Ba2YNbO6 (Fm-3m): in-plane stress against biaxial strain in the (111) plane

Ba2YNbO6 (Fm-3m): vary biaxial strain in the (111) plane until the in-plane stress is 4.488 GPa (tolerance 0.500 GPa). Calculated with PET-OMAD-S using UPET 0.3.1. Runs are available only at -2, -1, +1 and +2 %.

Initial setting +1 %, result 2.288 GPa.

Because more stretching needs more tensile stress, a value that is too low calls for a step toward +2 %. Run at +2 %: 4.543 GPa.

The result is close enough to 4.488 GPa. Search ends.